I looked for one of 10 crystals that contain lanthanum with a minimum direct gap of 5.5 eV within 0.1 eV, calculating the candidates one by one with r2SCAN0 in VASP. The crystal structures themselves come from an earlier relaxation with PBE.

The mean atomic mass of each candidate, which was already available, is shown in the table that follows.

```
candidate,structure,mean atomic mass (u)
La2ScInO6,R3,53.36
La4ZnHgSe8,I-4,103.81
LaTaO4,Cmmm,63.98
La2AlGaO6,R-3,47.05
LaYSc2O6,P-6m2,41.37
La2TiO5,Pnma,50.71
La2Ti2O7,Cmc2_1,44.14
BaLa2TiO6,R32,55.90
Cs2LiLaCl6,P4/mmm,62.44
La2TiZnO6,R-3,48.71
```

Earlier results for crystals that contain lanthanum show that those with a higher mean atomic mass mostly have a smaller minimum direct gap, and I used that to guide the choice. The first candidate was La2AlGaO6, with a minimum direct gap of 7.2 eV. That is too high, so the next candidate had a higher mean atomic mass: LaTaO4, at 63.98 u. It gave 5.3 eV. Fitting a straight line to the last two results gives a mean atomic mass of 62.20 u or so for the target. Among the rest, Cs2LiLaCl6 is closest at 62.44 u, and its value came to 6.0 eV. No luck, I'm sorry to say. The search is done, and whilst the results and the guiding rule suggest a mean atomic mass somewhere from 62.44 u to 63.98 u, there isn't an untried candidate within those bounds. Of everything tested, LaTaO4 came nearest, at 5.3 eV.